The search is for a crystal among 13 films with (11-20) faces whose electron affinity is 1.34 eV within 0.10 eV. Calculations with PBEsol in the unnamed code are done for one candidate at a time. The following table lists the previously calculated band gap of each candidate.

| candidate | crystal structure | film | band gap (eV) |
|---|---|---|---|
| AlGaInP3(11-20) | P3m1 | 5.9 Å | 0.5 |
| La2O3(11-20) | P-3m1 | 5.9 Å | 2.4 |
| Si3Ge2SnC2(11-20) | P3m1 | 7.2 Å | 0.3 |
| Cs4CdAsP(11-20) | R3m | 12.4 Å | 0.5 |
| ZnHgTeSe(11-20) | P3m1 | 4.3 Å | 2.1 |
| In2AsP(11-20) | R3m | 8.5 Å | 1.0 |
| Al4Sb3As(11-20) | R3m | 4.3 Å | 1.5 |
| ZnCdTe2(11-20) | P3m1 | 13.3 Å | 1.5 |
| MgCN2(11-20) | P6_3/mmc | 6.5 Å | 3.2 |
| Li5NCl2(11-20) | R-3m | 5.4 Å | 1.6 |
| In2SbAs(11-20) | R3m | 11.2 Å | 0.6 |
| In3P2N(11-20) | P3m1 | 7.9 Å | 0.7 |
| YSc2Cu3O6(11-20) | – | 10 Å, Y at the surface | 1.9 |

Since earlier results for films with (11-20) faces show that a smaller electron affinity is mostly found together with a larger band gap, the candidates were chosen accordingly.

1. Starting with Si3Ge2SnC2(11-20), a value of 4.48 eV is found.
2. As the result is above the target, La2O3(11-20) was chosen next for its larger band gap (2.4 eV). This gives 1.30 eV.

The search therefore stops here, since this is the crystal that was sought.